## NaCrO2 (C2/m): density against pressure

NaCrO2 (C2/m): which pressure gives a density of 4.700 g/cm³, to within 0.020 g/cm³? Calculations with PBEsol in VASP 6.6.1 should answer this. Possible settings for the runs: 0, 4, 8 and 12 GPa only.

Run 1, at 0 GPa, gives 4.443 g/cm³. As the value is too low and pressure raises the density, the search moves to 4 GPa. This gives 4.574 g/cm³.

A straight line through the last two runs reaches the target at about 7.8 GPa. Nearest available setting is 8 GPa, which gives 4.693 g/cm³. This is close enough to 4.700 g/cm³, so the search ends here, after three runs.